Search over strain along [111] under uniaxial stress for TiN (rock salt). Goal: Fermi velocity = 7.172 ×10⁵ m/s within 0.005 ×10⁵ m/s. Runs: r2SCAN, GPAW. Input structures: relaxed with PBE. Runs are available only at 0, +0.5, +1 and +1.5 %.

Initial setting 0 %, result 7.246 ×10⁵ m/s. Result of the first run is above the target. That run already sat at the limit of the range, so the search can only move one way. +1 % gives 7.174 ×10⁵ m/s. This is within the tolerance around the target of 7.172 ×10⁵ m/s, so the search ends here after two runs.